## Biaxial strain in the (0001) plane as a control parameter for the elastic constant C11 of TiSiC2 (R3m)

For TiSiC2 (R3m), the biaxial strain in the (0001) plane is varied until the elastic constant C11 comes within 2 GPa of 365 GPa, with each setting calculated in Quantum ESPRESSO at the PBEsol level. Runs are restricted to the settings -0.75, 0, +0.75 and +1.5 %.

The search is started at +1.5 %, where 322 GPa is found. Because the first run was placed at the end of the available range and its value was too low, the search is restricted to the settings on one side. The next run uses +0.75 %, and 336 GPa is obtained. A straight line through the last two runs reaches the target at about -0.80 %. The nearest available setting, -0.75 %, is used next and gives 364 GPa. This result is accepted as within the tolerance, and the search is concluded.